Using SIESTA with AM05, the band gap is calculated for candidates from 10 crystals that contain aluminium, one at a time, until one reaches 0.563 eV within 0.100 eV.

Earlier calculations give the following values of mean nearest-neighbour distance for the candidates.

| candidate | structure | mean nearest-neighbour distance (Å) |
|---|---|---|
| LuAl2InO6 | R3 | 1.943 |
| VAl3 | I4/mmm | 2.644 |
| Al3As2P | P3m1 | 2.424 |
| Ba2TaAlO6 | Fm-3m | 2.150 |
| La2AlBiO6 | R-3 | 2.069 |
| Al2SbP | P-4m2 | 2.486 |
| Y2AlSi2Sn | C2/m | 2.766 |
| Al2PN | P3m1 | 2.033 |
| AlCu | R-3m | 2.587 |
| AlIn3O6 | R3 | 2.006 |

Earlier results for crystals that contain aluminium show that those with a larger mean nearest-neighbour distance mostly have a smaller band gap, and this guides the choice of candidates.

1. The search starts with Al3As2P, which gives 1.386 eV.
2. This is too high, so a crystal with a larger mean nearest-neighbour distance comes next: VAl3, whose mean nearest-neighbour distance is 2.644 Å. It gives 0.000 eV.
3. Drawing a straight line through the two latest results gives a mean nearest-neighbour distance of about 2.555 Å. AlCu, with 2.587 Å, is the nearest of those remaining and gives 0.000 eV.
4. This is too low, so a crystal with a smaller mean nearest-neighbour distance comes next: Al2SbP, whose mean nearest-neighbour distance is 2.486 Å. It gives 0.621 eV.

With this the search is complete after four runs: this is the crystal required.